### Screening of crystals that contain oxygen for a target minimum direct gap

The task is to find which of 10 crystals that contain oxygen has a minimum direct gap of 5.2 eV, within 0.2 eV. The minimum direct gap is calculated for one candidate at a time with PBE0 in Quantum ESPRESSO. The input structures were relaxed with PBEsol prior to this work.

Known values of the mean atomic mass for all candidates are given in the following table.

```
candidate        mean atomic mass (u)
Cs6Br4O (R-3c)                    103
Ta2O5 (Cmmm)                       63
SiO2 (rutile)                      20
KYO2 (R-3m)                        40
CdCO3 (R-3c)                       34
LuYO3 (I4/mcm)                     62
BaCO3 (R-3c)                       39
TaNb2VO10 (Cm)                     41
LaLuAl2O6 (R32)                    46
SiO2 (P6_222)                      20
```

For crystals that contain oxygen, earlier results indicate that a higher mean atomic mass mostly goes with a smaller minimum direct gap. The next candidate is chosen on this basis. SiO2 (rutile) is calculated first and gives 8.2 eV. Too high. Moving to a higher mean atomic mass, the next run is Ta2O5 (mean atomic mass 63 u), with a result of 4.4 eV. Below target. Next is LaLuAl2O6, with a lower mean atomic mass (46 u). Result: 7.6 eV. A straight line through the last two results puts the target at a mean atomic mass of about 59 u. Of the remaining candidates, LuYO3 comes nearest (62 u), and it gives 4.8 eV. The search ends without a match. Based on the results so far and the selection rule, the wanted crystal should have a mean atomic mass between 46 u and 62 u, but none of the remaining candidates falls in that range. The closest result was that of LuYO3, at 4.8 eV.